At which biaxial strain in the (001) plane does the mean nearest-neighbour distance of Te (Pm-3m) reach 3.0678 Å, within 0.0060 Å? This is determined by calculations with PBEsol in GPAW 26.7.0. The available settings are limited to -3.6, -2.4, -1.2 and 0 %.

The first run is made at 0 %. Result: 3.1439 Å. The value so far is too high. Since stretching a crystal usually moves its atoms apart, the next setting was taken on the side this indicates: -1.2 %, which gave 3.1065 Å. The linear estimate is about -2.4 %. Nearest setting: -2.4 %. Result: 3.0687 Å. The value is within the tolerance, and the search was stopped here, after three runs.